The question addressed here is what biaxial strain in the (001) plane gives BaPbO3 (Imma) a minimum direct gap of 0.312 eV, allowing a deviation of 0.005 eV. It is answered by calculations with PBE in GPAW. Calculations are available only at 0, +0.8, +1.6 and +2.4 %.

The first run, at 0 %, gives 0.251 eV. With the first run at the outermost setting and its value too low, only settings on the opposite side are left to consider. The next run, at +0.8 %, gives 0.283 eV. A straight line through the last two runs reaches the target at about +1.53 %. The nearest available setting, +1.6 %, gives 0.314 eV. This agrees with the target of 0.312 eV within the tolerance, and the search ends after three runs.